Here we have 11 crystals that contain antimony. We want one whose volume per atom is 19.04 Å³, give or take 0.70 Å³. The runs use rev-vdW-DF2 in VASP 6.6.1, one candidate at a time.

The table gives the known mean atomic mass of each candidate.

| candidate | structure | mean atomic mass (u) |
|---|---|---|
| SnSb2Te2Se2 | R3m | 110.8 |
| MnSb2S4 | C2/m | 61.0 |
| ScGeSbTe4 | R3m | 107.1 |
| Al2Ga3Sb2N3 | R3m | 54.9 |
| B2SbN3 | P6_3/mcm | 30.9 |
| Al3B5Sb8 | Imm2 | 69.3 |
| Sn2BiSb3Te8 | Pm | 130.9 |
| CuGeSb2Te5 | P3m1 | 113.1 |
| Sb4Te5Se | C2/m | 120.4 |
| Al2B2SbN3 | Pmm2 | 29.9 |
| SiPbBiSb | R3m | 141.5 |

Earlier results hold a useful hint for crystals that contain antimony. Those with a higher mean atomic mass tend to have a larger volume per atom. So the mean atomic mass guides the search.

The search begins with Al2B2SbN3, which gives 13.19 Å³. The value is below the target. Next comes Al2Ga3Sb2N3, whose mean atomic mass is higher at 54.9 u. The result is 17.26 Å³. A linear estimate through the two most recent results gives a mean atomic mass of about 65.8 u. Of the candidates still available, Al3B5Sb8 lies nearest at 69.3 u, and its result is 24.58 Å³. Linear estimate puts the mean atomic mass at about 58.4 u, so MnSb2S4 (61.0 u) is next. It gives 22.68 Å³. The search is over, and it found nothing. By the results and the search rule, the mean atomic mass of the wanted crystal should be between 54.9 u and 61.0 u. No untried candidate has a value there. The best result was that of Al2Ga3Sb2N3, which gave 17.26 Å³.